We want the biaxial strain in the (001) plane that brings the strain normal to the plane of Ni2TeCS2 (P2_1) to 0.57 %, allowing 0.10 % either way. Calculations with PBE in VASP settle this. Calculations are only available at the following settings: -1, -0.5, +0.5 and +1 %.

To begin with, we calculate at +0.5 % and get −0.45 %.

The value so far is too low. Since a crystal that is stretched in a plane usually gets thinner across it, the next setting to try is −0.5 %, which gave 0.52 %.

With that, the result is within the tolerance and the search is done.